Among 11 crystals that contain gold, one is sought whose elastic constant C13 equals 100 GPa within 5 GPa. The candidates are calculated one after the other with PBEsol in the unnamed plane-wave code.

The table below lists the formation energy of each candidate, as obtained in earlier calculations.

| candidate | structure | formation energy (eV/atom) |
|---|---|---|
| Ag2AuPd | P-6m2 | -0.0416 |
| CoAuSn | I4/mmm | 0.0033 |
| In2Au2Sn | P-3m1 | -0.1550 |
| Ca2AuBrO2 | R-3m | -2.1140 |
| Sc3AuRu2 | P4/mmm | -0.6910 |
| InAuPdSn | P3m1 | -0.3720 |
| CoAuSn2 | P-3m1 | -0.1808 |
| Ta8Au | I4/mmm | -0.0570 |
| In2Ni2Au | P3m1 | -0.1677 |
| Sr2Au2AsP | P-6m2 | -0.9364 |
| AlCu5Au2 | I4/mmm | -0.1129 |

Since earlier results for crystals that contain gold show that a higher formation energy mostly accompanies a higher elastic constant C13, this relation serves as a guide in choosing among the candidates. The first crystal calculated is InAuPdSn, with a result of 86 GPa. The result lies below the target. The next choice is therefore CoAuSn2, whose formation energy of -0.1808 eV/atom is higher. Its result is 81 GPa. The result for CoAuSn2 moved away from the target, contrary to the rule of thumb. The formation energy is therefore not all that determines the result. The search continues. To raise the result, the search moves to a higher formation energy: CoAuSn, with 0.0033 eV/atom, gives 101 GPa. This crystal therefore satisfies the condition, and the search ends after three runs.